This section determines the biaxial strain in the (001) plane for which the mean nearest-neighbour distance of AlGa3In4As2P6 (Pm) is 2.454 Å within 0.001 Å. All runs use PBE in VASP. Runs are available at -2.4, -1.6, -0.8 and 0 % and at no intermediate or further settings.

At -0.8 %, the first calculation gives 2.459 Å. Because stretching a crystal usually moves its atoms apart, a value that is too high indicates which side to search. The next setting was -2.4 %, and the result was 2.448 Å. The straight line through the two most recent results crosses the target at about -1.53 %. At -1.6 %, the nearest setting available, the result is 2.454 Å. Since this is close enough to 2.454 Å, the search is complete.